Which of 14 crystals of three elements has a minimum direct gap of 6.00 eV, within 0.20 eV? The minimum direct gap is calculated for one candidate at a time with r2SCAN in VASP 6.6.1. Structural relaxation had been carried out earlier with PBE. The candidates and their known mean atomic masses are listed here.

```
candidate         mean atomic mass (u)
ScAlO3 (I4/mcm)                   24.0
Mg2B2O5 (P-1)                     16.7
AlGaS3 (R32)                      38.6
Al4GeO8 (C2/m)                    23.7
Ga3AlN4 (P3m1)                    36.5
Si5SnC6 (Pm)                      27.6
AlPO4 (P6_3mc)                    20.3
Ti2Si3C5 (R3m)                    24.0
TaBiO4 (Cmmm)                     75.7
Sr2PdO3 (Immm)                    54.9
MgTi2O5 (Cmcm)                    25.0
Cs2GeCl6 (Fm-3m)                  61.2
LaScO3 (C2/m)                     46.4
YAl2N3 (Cm)                       30.8
```

In earlier results for crystals of three elements, those with a higher mean atomic mass have mostly shown a smaller minimum direct gap. The search makes use of this.

For Ti2Si3C5, the first candidate, the minimum direct gap comes out at 0.98 eV.

The value lies below the target, so Mg2B2O5, whose mean atomic mass of 16.7 u is lower, is calculated next, giving 5.88 eV.

This crystal meets the target within the tolerance and is the one sought, found after two runs.